At which biaxial strain in the (0001) plane does the density of NbW3SeS7 (P3m1) reach 7.44 g/cm³, within 0.02 g/cm³? We answer this with PBE+D3(BJ) calculations in VASP. The available settings are -1, 0, +1 and +2 %. No other settings can be run.

The first run, at 0 %, gives 7.30 g/cm³.
So far the result is too low. We know that stretching a crystal usually lowers its density. This points to -1 %, which gives 7.43 g/cm³.
This meets the target: -1 % gives 7.43 g/cm³. The search took two runs.